# Finding the biaxial strain in the (110) plane that gives Na2Se (antifluorite) a target minimum direct gap

I want the biaxial strain in the (110) plane at which the minimum direct gap of Na2Se (antifluorite) reaches 1.976 eV, within 0.005 eV. I calculate it with LDA in CP2K. My choice is limited to -1, 0, +1 and +2 %.

At 0 % the result is 1.966 eV. That is below the target. I cannot yet tell the direction, so I run +2 % as well. Result: 1.822 eV. Further from the target than before. I switch sides and run -1 %, which gives 1.993 eV. There is no setting to report. The target sits between the results for the adjacent settings -1 % and 0 %, and neither is close enough. Of the two, 0 % is closer (1.966 eV). On a straight line between them, 1.976 eV corresponds to about -0.4 %.